Setting the band gap of W2Mo2Se7S (Pm) by biaxial strain in the (001) plane

The target is a band gap of 0.423 eV for W2Mo2Se7S (Pm), within 0.030 eV. To find the biaxial strain in the (001) plane that gives it, runs with r2SCAN+D3(BJ) in VASP 6.6.1 were made. At present, runs can be set up at 0, +1.5, +3 and +4.5 % only.

The search begins at 0 %, which gives 0.994 eV. A value that is too high, from a first run at an extreme setting, leaves settings on one side only. Next in line was +1.5 %, which gave 0.891 eV. Since the last step did not go far enough, +3 % is tried next, giving 0.636 eV. According to a straight line through the last two runs, about +4.3 % should meet the target. The run at +4.5 %, the closest setting, gives 0.415 eV. This lies within the tolerance, and the search ends here.